Finding the right biaxial strain in the (0001) plane for the density of Ag3Sb (P-6m2)

For Ag3Sb (P-6m2), we want a density of 9.39 g/cm³ (within 0.02 g/cm³) and ask which biaxial strain in the (0001) plane gives it. Calculations with PET-MAD-S 1.6 in UPET 0.3.1 were used to find out. The runs were limited to -2, -1, 0, +1 and +2 %, so no other settings were available to us.

At 0 %, the result is 9.21 g/cm³. Our current value is too low. From physics we expect that stretching a crystal usually lowers its density. Following that, we chose −2 %, and it gave 9.39 g/cm³. That is within the tolerance, so the search stops here.